At which share of N replaced by C does the distance to the site's neighbours of Si3Ge2SnN8 (Pm) reach 1.79 Å, to within 0.01 Å? Calculations with PET-OMat-S in UPET 0.3.1 answer the question. The available runs cover 0, 4.17, 6.25 and 12.5 % and nothing in between.

A first run at 6.25 % returns 1.83 Å. The value is above the target. One point gives no direction, so we try 12.5 % next and get 1.85 Å. The value moved away from the target. We turn around and try 4.17 %, which gives 1.82 Å. That step went the right way but not far enough, so the next run goes further, to 0 %. It gives 1.75 Å. None of the settings works. The target of 1.79 Å lies between the values from 0 % and 4.17 %, adjacent settings that both fall outside the tolerance. Of these, 4.17 % is closer, with 1.82 Å. Interpolating linearly, the target corresponds to about 2.4 %.